We searched 13 crystals that contain zirconium for a maximum zone-centre phonon frequency without LO shift of 676.1 cm⁻¹ within 20.0 cm⁻¹, calculating one candidate at a time with MACE-MPA-0 in MACE.

From earlier calculations, the candidates have the following volumes per atom:

| candidate | structure | volume per atom (Å³) |
|---|---|---|
| Zr3CN2 | I4/mmm | 12.452 |
| BaZrS3 | P3m1 | 25.768 |
| ZrTe | NiAs type | 24.009 |
| ZrRuPb2O6 | I4/m | 13.659 |
| SrZrAl4Pd4 | P4mm | 18.715 |
| Zr3Al3Cu2Pd | P-62m | 17.223 |
| ZrVMn | Imma | 15.403 |
| ZrAl2O5 | Cmcm | 11.556 |
| BaZrPI | R3m | 29.624 |
| ZrCr2 | cubic Laves | 15.357 |
| Zr2Hf2SeS7 | Cm | 24.155 |
| ZrVCu6 | Pmm2 | 13.618 |
| ZrAg2WS6 | R3 | 20.664 |

The choice is guided by earlier results for crystals that contain zirconium: where the volume per atom is larger, the maximum zone-centre phonon frequency without LO shift is mostly lower.

For ZrVCu6, the first candidate, the result is 225.2 cm⁻¹. Too low. Next is ZrAl2O5, with the smaller volume per atom of 11.556 Å³, giving 816.3 cm⁻¹. A linear estimate from the last two results points to a volume per atom near 12.045 Å³, so we take Zr3CN2 (12.452 Å³), the nearest remaining, and get 518.1 cm⁻¹. The search ends without a match. The results so far and the search rule put the wanted volume per atom between 11.556 Å³ and 12.452 Å³, and no untried candidate falls in that range. The closest result was that of ZrAl2O5, at 816.3 cm⁻¹.